A search was undertaken among 9 crystals that contain gallium for a band gap of 0.52 eV, within 0.05 eV. Candidates are treated individually, with PBEsol in SIESTA. Prior to these calculations, the crystal structures had been relaxed with PBE.

For all candidates the mean atomic mass is available in advance. The values are as follows.

| candidate | mean atomic mass (u) |
|---|---|
| Ga2SiO5 (Pnma) | 31 |
| Ga2Pd (I4/mcm) | 82 |
| Zr6GaSn (P-6m2) | 92 |
| YSc2Al2GaN6 (C2) | 32 |
| Ga5InN6 (R3) | 46 |
| Al3Ga2In3N8 (P3m1) | 42 |
| ScGaGeSe4 (I-4m2) | 72 |
| GaInSb2 (Cm) | 107 |
| YGa4N5 (R-3m) | 44 |

Earlier results for crystals that contain gallium show that those with a higher mean atomic mass mostly have a smaller band gap, and this guides the choice of candidates.

The first candidate is YSc2Al2GaN6, whose band gap comes out as 1.12 eV. Because the result is too high, a candidate with a higher mean atomic mass followed, namely YGa4N5 with 44 u. The calculated value is 0.50 eV. The target is thus met by YGa4N5, at 0.50 eV.